Using PBE in GPAW 26.7.0, we calculate the effective hole mass of 9 crystals of four elements one after the other until one of them comes within 0.02 mₑ of 0.13 mₑ. Before these calculations, the structures were relaxed with a different method, PBE+D3(BJ). For each candidate, the band gap from earlier calculations is listed here.

| candidate | structure | band gap (eV) |
|---|---|---|
| Ga2InSe2S | Cm | 0.8 |
| GaInSeS | R3m | 0.8 |
| ZrHfSnS6 | P3m1 | 0.7 |
| GaIn3Se3S | P3m1 | 0.4 |
| WMoTeSe3 | Pmc2_1 | 0.7 |
| Ga3InSe2S2 | Pm | 1.0 |
| Ga3InSe3S | P3m1 | 0.6 |
| W2MoSe3S3 | Cm | 0.9 |
| BiSbTeSe2 | R3m | 0.3 |

For crystals of four elements, earlier calculations show that the effective hole mass is mostly larger where the band gap is larger. We made use of this trend when choosing candidates.

1. Our first candidate, Ga2InSe2S, gives an effective hole mass of 0.23 mₑ.
2. To bring the value down, we take ZrHfSnS6, which has a smaller band gap (0.7 eV). This gives 0.70 mₑ.
3. ZrHfSnS6 did not behave as the rule of thumb predicts, so the band gap is not all that counts. The search continues from here. To bring the value down, we take BiSbTeSe2, which has a smaller band gap (0.3 eV). This gives 0.12 mₑ.

This is within the tolerance of the target value, so this crystal is the one we wanted and no further candidates need to be checked.